### Searching crystals of space group Pbam for a given formation energy

For 10 crystals of space group Pbam I look for a formation energy of -1.9390 eV/atom, allowing 0.0800 eV/atom. The formation energy is calculated in GPAW 26.7.0 with PBEsol, one candidate after another. The mean nearest-neighbour distance of each candidate is known from earlier calculations and is listed below.

| candidate | mean nearest-neighbour distance (Å) |
|---|---|
| Cs2HgS2 | 2.8085 |
| Ta2Se5 | 2.4291 |
| Ca2SnO4 | 2.1537 |
| Sr2Mn2O5 | 2.0572 |
| Cs2HgTe2 | 3.1160 |
| Ta2O5 | 1.8624 |
| Cd2SnO4 | 2.1284 |
| Ta2S5 | 2.2953 |
| Sc2Pt3Si2 | 2.5183 |
| Mg2SnO4 | 2.0357 |

The choice is guided by a trend seen earlier for crystals of space group Pbam. Where the mean nearest-neighbour distance is larger, the formation energy is mostly higher as well.

The first candidate is Ta2O5, and its formation energy comes out as -2.7487 eV/atom. The result stays under the target, so the next candidate should have a larger mean nearest-neighbour distance. For Ta2S5, with 2.2953 Å, I get -0.6597 eV/atom. The linear estimate through the last two points is a mean nearest-neighbour distance of 2.0302 Å. The nearest candidate still open is Mg2SnO4, with 2.0357 Å. The result is -2.3160 eV/atom. A straight line through the last two results puts the target at a mean nearest-neighbour distance of about 2.0948 Å. Of the candidates left, Cd2SnO4 comes nearest with 2.1284 Å, and it gives -1.3967 eV/atom. On a straight line through the last two results the target lies at a mean nearest-neighbour distance of about 2.0737 Å, so I go to Sr2Mn2O5, which comes nearest among the rest at 2.0572 Å. It yields -2.2685 eV/atom. After five runs, I have not found a suitable crystal. The results and the search rule place the mean nearest-neighbour distance of the wanted crystal between 2.0572 Å and 2.1284 Å, and no candidate left untried lies in that interval. The nearest value I obtained was -2.2685 eV/atom, for Sr2Mn2O5.